In this example we ask at which share of Ta replaced by Ag the lattice parameter a of Ta (bcc) reaches 3.22 Å, within 0.01 Å. We answer the question with calculations using PBEsol in GPAW. The available settings are limited to 0, 12.5, 50 and 100 %, and the answer must be sought among these.

We begin at 12.5 % and obtain 3.27 Å. So far the result is too high. To find out which direction lowers it, we try 0 % and obtain 3.28 Å. We moved in the wrong direction, so the next setting is 100 %, on the other side. There we find 3.22 Å. This lies within the tolerance, and we stop the search at this point.